Which of 14 crystals of space group R-3m has a volume per atom of 9.2 Å³, within 0.6 Å³? I calculate the volume per atom with CHGNet 0.3.0 in the chgnet package, one candidate at a time. The mean atomic mass of each candidate is already known and is listed below.

```
candidate   mean atomic mass (u)
CoCu3Pd4O8                    50
TiVO4                         27
InCuO2                        53
Lu2C                         121
FeNi3                         58
FePt3                        160
Sn5Se3S2                      89
FePd3                         94
Hf2CN                         96
ZrWN2                         76
Sb                           122
Cu                            64
ZrHfO4                        56
NaRhO2                        39
```

Earlier results on crystals of space group R-3m link a higher mean atomic mass to a larger volume per atom in most cases, and I rely on that when picking candidates.

1. I begin the search with NaRhO2 and obtain a volume per atom of 11.2 Å³.
2. Since the value is too high, I choose a crystal with a lower mean atomic mass, namely TiVO4 at 27 u. Its result is 9.3 Å³.

This crystal meets the requirement, so no further candidates need to be checked.